The biaxial strain in the (001) plane at which the in-plane stress of NbFePb2O6 (P4/mmm) attains 1.998 GPa, to within 0.500 GPa, is to be determined. For this purpose, calculations are carried out with MACE-MPA-0 using MACE 0.3.16. The settings open to calculation are restricted to -1.6, -0.8, +0.8 and +1.6 %.

A first calculation is made at +1.6 %, giving 4.297 GPa. The value obtained so far is too high. Since more stretching needs more tensile stress, the next run is made at -0.8 %, which gives -2.431 GPa. If the last two runs are joined by a straight line, the target is reached at about +0.78 %. The nearest setting that can be used is +0.8 %, where the value is 2.229 GPa. Since this falls within the tolerance, the search is complete, three runs having been made.

For reference, the runs are summarised below in the sequence in which they were made.

| strain (%) | in-plane stress (GPa) |
|---|---|
| 1.6 | 4.297 |
| -0.8 | -2.431 |
| 0.8 | 2.229 |